Which crystal, of 12 crystals that contain magnesium, reaches a band gap of 3.41 eV, within 0.08 eV? Candidates are calculated singly with rVV10 in VASP 6.6.1. From earlier calculations, the volume per atom is known for every candidate:

```
candidate           volume per atom (Å³)
MgH6C2 (P2_1/c)                     8.43
MgGe2SnO5 (P3m1)                   14.99
MgAl2Se4 (R-3m)                    24.88
MgSc (CsCl type)                   22.92
MgGe2SnO4 (P4mm)                   16.08
MgHfO3 (I4/mcm)                    12.54
Mg3Sb2As2P2 (Cmm2)                 27.80
MgTiO3 (I4/mcm)                    10.76
MgGe2SnO4 (Amm2)                   16.57
Mg2FeBr5Cl (P3m1)                  25.52
MgSc2Se4 (R-3m)                    28.07
MgZn3O4 (R-3m)                     10.16
```

In earlier results for crystals that contain magnesium, volume per atom and band gap mostly move in opposite directions. A candidate with a larger volume per atom is therefore expected to have a smaller band gap.

MgSc comes first. Its band gap is 0.00 eV.

That is too low, so the next candidate has a smaller volume per atom: MgH6C2, at 8.43 Å³. It gives 3.37 eV.

A match. Search finished after two runs.